Exercise: which of 17 crystals of two elements has a mean nearest-neighbour distance of 2.165 Å, within 0.030 Å? The mean nearest-neighbour distance is calculated one candidate at a time with GAM in VASP.

The candidates and their known mean atomic masses:

\begin{tabular}{lrr}
\hline
candidate & structure & mean atomic mass (u) \\
\hline
Y2O3 & P-3m1 & 45.2 \\
Sc2O3 & C2/m & 27.6 \\
NbPt & CsCl type & 144.0 \\
SiO2 & P3\_221 & 20.0 \\
PdSi2 & fluorite & 54.2 \\
VPt & CsCl type & 123.0 \\
AlNi & CsCl type & 42.8 \\
Sc2S3 & C2/m & 37.2 \\
IrSe2 & rutile & 116.7 \\
TiP & rock salt & 39.4 \\
SbO2 & C2/c & 51.3 \\
TaPt & CsCl type & 188.0 \\
SnO2 & I-42d & 50.2 \\
IrO2 & rutile & 74.7 \\
Pt2W & I4/mmm & 191.3 \\
TiPt & CsCl type & 121.5 \\
MoN & rock salt & 55.0 \\
\hline
\end{tabular}

For crystals of two elements, earlier results indicate that the mean nearest-neighbour distance is mostly larger where the mean atomic mass is higher. The choice of candidates follows this trend.

1. We begin with IrSe2 and obtain 2.508 Å.
2. The result exceeds the target. We therefore choose MoN, whose mean atomic mass is lower (55.0 u), and obtain 2.168 Å.

The result meets the target of 2.165 Å, so this is the crystal that was looked for.